Calculations with PET-OMAD-S in UPET are used to find out at which pressure the volume per atom of ZrTi4Nb3N8 (R3m) equals 9.878 Å³, within 0.030 Å³. Only the following settings are available for runs: 0, 5, 10 and 20 GPa.

The first run, at 0 GPa, gives 10.063 Å³.

Because pressure lowers the volume per atom, a result that is too high points toward 10 GPa. Running at 10 GPa, we obtain 9.715 Å³.

From a straight line through the last two points we estimate 5.3 GPa. The closest setting available is 5 GPa, giving 9.880 Å³.

The value falls within the tolerance, so no further runs are needed. In all, the search took three runs.